For Ba2GeTe2Se2 (P2_1/m), the share of Te replaced by S is changed until the formation energy is -1.48 eV/atom, within 0.01 eV/atom. All runs are done with r2SCAN in GPAW 26.7.0. Only the values 0, 25, 50, 75 and 100 % can be sampled in the calculations.

The first run, at 75 %, gives -1.58 eV/atom. Too low so far. To find the direction, a second run is made at 50 %, giving -1.52 eV/atom.

A straight line through the last two runs reaches the target at about 33 %. The nearest available setting is 25 %, which gives -1.48 eV/atom. With -1.48 eV/atom at 25 %, the target of -1.48 eV/atom is met. In total, three runs were made.